Which of 11 films with (100) faces has a work function of 4.52 eV, within 0.03 eV? The work function is calculated with PBE in CP2K, one candidate at a time. The mean nearest-neighbour distance of each candidate is known from earlier calculations:

<table>
<tr><th>candidate</th><th>crystal structure</th><th>film</th><th>mean nearest-neighbour distance (Å)</th></tr>
<tr><td>CoNiSi2(100)</td><td>P2_1</td><td>4.4 Å</td><td>2.292</td></tr>
<tr><td>CdPtPb(100)</td><td>P4/nmm</td><td>11.8 Å</td><td>2.778</td></tr>
<tr><td>CoPdSi2(100)</td><td>P2_1</td><td>9.2 Å</td><td>2.378</td></tr>
<tr><td>TiTaSiGe(100)</td><td>Pmn2_1</td><td>3.5 Å</td><td>2.579</td></tr>
<tr><td>Pd3GeSn2(100)</td><td>–</td><td>9 Å, Ge at the surface</td><td>2.660</td></tr>
<tr><td>AlNiCu(100)</td><td>Imm2</td><td>6.9 Å</td><td>2.487</td></tr>
<tr><td>NiRu(100)</td><td>–</td><td>8 Å, Ni at the surface</td><td>2.512</td></tr>
<tr><td>HfCo2Si2(100)</td><td>I4/mmm</td><td>7.5 Å</td><td>2.339</td></tr>
<tr><td>HfNi2Si2(100)</td><td>I4/mmm</td><td>7.4 Å</td><td>2.358</td></tr>
<tr><td>PdSn2Pb2(100)</td><td>P2/c</td><td>18.1 Å</td><td>2.873</td></tr>
<tr><td>Ta3W3Se2O10(100)</td><td>–</td><td>10 Å, Se at the surface</td><td>2.066</td></tr>
</table>

Earlier results for films with (100) faces show that those with a larger mean nearest-neighbour distance mostly have a smaller work function. This guides the choice of the next candidate.

1. The search begins with PdSn2Pb2(100), whose work function is 3.92 eV.
2. The result is too low. We move to a crystal with a smaller mean nearest-neighbour distance, NiRu(100) (2.512 Å), which gives 5.15 eV.
3. Through the last two results a straight line suggests a mean nearest-neighbour distance near 2.697 Å. Pd3GeSn2(100), at 2.660 Å, is the nearest of the remaining candidates and gives 4.54 eV.

So this crystal meets the target 4.52 eV, and no further candidates need to be checked.